Search among crystals that contain barium for a target maximum atomic spin moment

Among 12 crystals that contain barium, we looked for a maximum atomic spin moment of 3.186 μB to within 0.080 μB, calculating one candidate at a time with r2SCAN in the unnamed code. Structure relaxation had been done in advance, with PBEsol. Values of density of states near the Fermi level for all candidates were available from earlier calculations:

| candidate | DOS within 0.2 eV of the Fermi level (states/eV per atom) |
|---|---|
| Ba2VMnO6 (Pmm2) | 0.14 |
| Ba2VCoO6 (Pmm2) | 0.21 |
| BaRuO3 (cubic perovskite) | 0.25 |
| Ba2MnFeO6 (P4/mmm) | 0.10 |
| Ba2VCrO6 (P4/mmm) | 0.29 |
| BaTiGa4 (P6/mmm) | 0.43 |
| BaMn2P2 (I4/mmm) | 0.51 |
| BaCo2As2 (I4/mmm) | 0.62 |
| BaCaRu2O6 (Pm) | 0.24 |
| Ba2MnCrO6 (P4/mmm) | 0.37 |
| Ba2CrNiO6 (P4/mmm) | 0.40 |
| BaCaRu2O6 (P4/mmm) | 0.23 |

Among crystals that contain barium, a higher density of states near the Fermi level had mostly gone with a smaller maximum atomic spin moment in earlier results, and we chose candidates accordingly. We started with BaCaRu2O6 (Pm), which gave 1.127 μB. Since the result was too low, we chose Ba2MnFeO6, with a lower density of states near the Fermi level (0.10 states/eV per atom). Its result was 3.155 μB. The result was within the tolerance, and the search ended with this crystal.